## The Young's modulus of crystals of space group P4/mmm and the search for a target value

Among 11 crystals of space group P4/mmm, one with a Young's modulus of 122.4 GPa, within 10.0 GPa, is sought. Candidates are calculated one at a time with PBEsol in VASP. The following values of volume per atom for the candidates come from earlier calculations.

<table>
<tr><th>candidate</th><th>volume per atom (Å³)</th></tr>
<tr><td>NbCo2Ru</td><td>12.47</td></tr>
<tr><td>TaW2Mo3</td><td>15.79</td></tr>
<tr><td>Cu2AgRh</td><td>13.18</td></tr>
<tr><td>TaNbB2</td><td>11.92</td></tr>
<tr><td>Al3Ni2Rh</td><td>12.24</td></tr>
<tr><td>ScMnS2</td><td>16.60</td></tr>
<tr><td>NbPtRh2</td><td>14.56</td></tr>
<tr><td>AlMo3</td><td>15.17</td></tr>
<tr><td>Hf2NiRu</td><td>15.96</td></tr>
<tr><td>Na2HI</td><td>27.01</td></tr>
<tr><td>AgAu2N</td><td>18.98</td></tr>
</table>

Within crystals of space group P4/mmm, volume per atom and Young's modulus mostly move in opposite directions in earlier results, with a larger volume per atom giving a lower Young's modulus. This guides which candidate comes next. First up is Na2HI, with a result of 25.9 GPa. Since the value is too low, AgAu2N follows, with its smaller volume per atom of 18.98 Å³. The result is 72.7 GPa. The value falls short, so the next candidate has a smaller volume per atom: ScMnS2 (16.60 Å³), giving 115.9 GPa. Its result matches the target of 122.4 GPa within the tolerance, and the search stops after three runs.